I want to find which of the 12 crystals of space group Cmmm reaches a volume per atom of 10.4 Å³, within 0.1 Å³. To answer this I calculate one candidate at a time with HSE06 in VASP.

The table below gives the known mean atomic mass of each candidate.

```
candidate  mean atomic mass (u)
ScAlIn2N4                    45
Zn2GeO4                      38
Zn2PbO4                      57
Sc3InN4                      38
YAlIn2N4                     50
ZrTi2SiO8                    29
Sc3AlN4                      27
KTaO3                        54
Ba4TiRuO8                    59
Zn2SiO4                      32
ZrHfTi2O8                    41
Zn2SnO4                      45
```

For crystals of space group Cmmm, earlier results link a higher mean atomic mass to a larger volume per atom in most cases. That guided which candidate I took.

The first calculation, for Zn2SiO4, gives a volume per atom of 9.7 Å³. The value lies below the target, which points to a higher mean atomic mass. The next candidate is Zn2GeO4, with 38 u, and it yields 10.5 Å³. That is within tolerance of the target, so this is the crystal the search was for.